## Finding the biaxial strain in the (001) plane that gives GeNi2O4 (spinel) a chosen volume per atom

The biaxial strain in the (001) plane is adjusted until the volume per atom of GeNi2O4 (spinel) lies within 0.01 Å³ of 10.02 Å³. Each run uses r2SCAN as implemented in VASP 6.6.1. Each calculation must use one of the settings -0.75, 0, +0.75 and +1.5 %. Settings outside this list are not available.

The first run, at +1.5 %, gives 10.09 Å³.

The last result was too high. The correction follows from the fact that stretching a crystal usually gives it more volume. The next run was made at +0.75 %. This gave 10.02 Å³.

This value is within the tolerance. The search ends after two runs.